Screening crystals that contain arsenic for a target effective hole mass

We search 11 crystals that contain arsenic for an effective hole mass of 1.675 mₑ, within 0.040 mₑ. One candidate is calculated at a time, with revPBE in SIESTA 5.4.2. Below is the band gap for each candidate. These values come from earlier calculations.

| candidate | band gap (eV) |
|---|---|
| Al3As2P (P3m1) | 1.526 |
| GaB2As3 (Imm2) | 0.790 |
| Al5Sb3As2 (I-4m2) | 1.112 |
| LiCrAsBr (P3m1) | 0.469 |
| Al3Sb2As (Imm2) | 1.101 |
| Ga2InAsP2 (Imm2) | 0.419 |
| Al3As2P (Imm2) | 1.588 |
| AlGa2AsP2 (Imm2) | 1.421 |
| LaCuAsCl (R3m) | 1.939 |
| Al2SbAs (P-4m2) | 0.790 |
| AlGa5As6 (Cm) | 0.314 |

The search relies on a rule for crystals that contain arsenic. From earlier results, those with a larger band gap mostly show a larger effective hole mass. The search begins with Al3Sb2As, which gives 0.186 mₑ. This is too low. So a crystal with a larger band gap is next: LaCuAsCl, with 1.939 eV. It gives 1.686 mₑ. This is the crystal the search looked for.